You wanted to know which of the 10 crystals of three elements has a Young's modulus of 93.17 GPa, within 10.00 GPa. Since the Young's modulus has to be calculated for one candidate at a time, I ran them one after another with PET-OMAD-S in UPET. The table below lists the mean nearest-neighbour distance of each candidate, taken from earlier calculations.

| candidate | structure | mean nearest-neighbour distance (Å) |
|---|---|---|
| Pb7SeS6 | C2/m | 2.9510 |
| Ge6SeS5 | P-3m1 | 2.6814 |
| KYS2 | R-3m | 2.8399 |
| Sc4Se3N | Pm-3m | 2.6022 |
| TaSi5Ge6 | Pmm2 | 2.4094 |
| WMoN2 | P-3m1 | 2.1658 |
| Li4AsI | I4/mmm | 2.8015 |
| Na4HF3 | Pm-3m | 2.3363 |
| K8Se3S | Pm-3m | 3.2326 |
| W3Si5Ge | Fmm2 | 2.5923 |

The choice was guided by earlier results for crystals of three elements, where those with a larger mean nearest-neighbour distance mostly have a lower Young's modulus.

The first candidate was W3Si5Ge, with a Young's modulus of 390.41 GPa.

That is too high, so next I took a crystal with a larger mean nearest-neighbour distance: K8Se3S, whose mean nearest-neighbour distance is 3.2326 Å. It gave 22.00 GPa.

This was too low, which called for a smaller mean nearest-neighbour distance. I chose KYS2 at 2.8399 Å, and the result was 71.26 GPa.

On a straight line through the previous two points the target falls at a mean nearest-neighbour distance of about 2.6652 Å. Taking the nearest candidate left, Ge6SeS5 (2.6814 Å), gave 92.98 GPa.

That matches 93.17 GPa, so this crystal is the one the search was after.